Finding the biaxial strain in the (001) plane that gives RuWO4 (Cmmm) a target volume per atom

Target: a volume per atom of 11.005 Å³ for RuWO4 (Cmmm), within 0.020 Å³. The setting varied is biaxial strain in the (001) plane, and each run is carried out with PET-MAD-S 1.6 in UPET 0.3.1. The workflow supports runs at the following settings only: -2.4, -1.2, 0, +1.2 and +2.4 %.

At 0 %, the initial run yields 10.888 Å³.

Because stretching a crystal usually gives it more volume and the current value is too low, the workflow selects +2.4 % as the next setting. It returns 11.143 Å³.

A straight line through the last two runs reaches the target at about +1.1 %. The nearest available setting is +1.2 %, which gives 10.997 Å³.

This meets the target of 11.005 Å³ within the tolerance, which concludes the search.

Each run discussed in this section appears in the table below, listed in the order in which it was made.

```
strain (%)  volume per atom (Å³)
0                         10.888
2.4                       11.143
1.2                       10.997
```